**Lattice parameter c of WSnO5 (I4mm) as a function of pressure**

At what pressure does the lattice parameter c of WSnO5 (I4mm) reach 8.927 Å, within 0.050 Å? Calculations with PBE in the unnamed code answer this. Each run must use one of the listed settings. These are 0, 3, 6 and 12 GPa.

The search begins at 0 GPa, with a result of 9.370 Å. Here the result is too high. It is known that pressure usually shortens the lattice parameters. Following this, we try 3 GPa. It yields 9.172 Å.

By a straight line through the last two points, the target lies at about 6.7 GPa. The run at 6 GPa, the nearest setting, gives 8.960 Å. Close enough. The target of 8.927 Å is reached, and the search ends after three runs.